Which of 11 crystals of space group P4/mmm that contain tin has a Debye temperature of 457 K within 10 K? The Debye temperature is calculated with MACE-MPA-0 in MACE 0.3.16, one candidate at a time.

Known values of mean atomic mass for the candidates are given below.

\begin{tabular}{lr}
\hline
candidate & mean atomic mass (u) \\
\hline
Ca2TiSnO6 & 34 \\
Ba3Zr2SnO9 & 57 \\
HfAl2SnO6 & 45 \\
BaSnSeO2 & 73 \\
Ge2SnPbSe4 & 98 \\
MgSnTeS & 76 \\
FeNi6Sn & 66 \\
CoNiSn4 & 99 \\
Hf2SnPbO6 & 78 \\
Ba2TiSnO6 & 54 \\
Sr2TiSnO6 & 44 \\
\hline
\end{tabular}

Among crystals of space group P4/mmm that contain tin, a higher mean atomic mass has mostly gone with a lower Debye temperature in earlier results. The choice is guided by this.

1. For the first candidate, Hf2SnPbO6, the Debye temperature is 401 K.
2. Since the result is too low, we turn to a lower mean atomic mass and take BaSnSeO2 (73 u). It gives 324 K.
3. Against the rule of thumb, BaSnSeO2 moved the result away from the target. The mean atomic mass is evidently not the only factor, and the search goes on. Being too low, the result calls for a lower mean atomic mass. Ba2TiSnO6, with 54 u, gives 513 K.
4. A straight line through the last two points gives a mean atomic mass of about 60 u. We take Ba3Zr2SnO9, whose mean atomic mass of 57 u is nearest among those left, and obtain 487 K.
5. The value exceeds the target, so FeNi6Sn, with a higher mean atomic mass of 66 u, comes next and gives 450 K.

This is the crystal sought, and the search ends.